# Strain along [0001] under uniaxial stress at which Zr3P2S3 (P-62m) attains the wanted volume per atom

The strain along [0001] under uniaxial stress at which the volume per atom of Zr3P2S3 (P-62m) reaches 19.016 Å³ within 0.020 Å³ is sought. It is determined by PET-OMAD-S calculations with UPET. Only -1.5, -1, -0.5 and 0 % are supported as settings for new runs.

Starting at 0 %, the result is 19.135 Å³. It is known that stretching a crystal usually gives it more volume. With the current value too high, -0.5 % was therefore chosen next, and 19.056 Å³ was obtained.

Since the target has not yet been reached in this direction, -1.5 % is taken next, with the result 18.905 Å³. As the target is bracketed by -1.5 % and -0.5 %, the intermediate setting -1 % is taken. It gives 18.980 Å³. No setting meets the target. The target of 19.016 Å³ lies between the results for the neighbouring settings -1 % and -0.5 %, but neither result is within the tolerance. The closest is -1 %, with 18.980 Å³. A straight-line interpolation between the two reaches the target at about -0.76 %.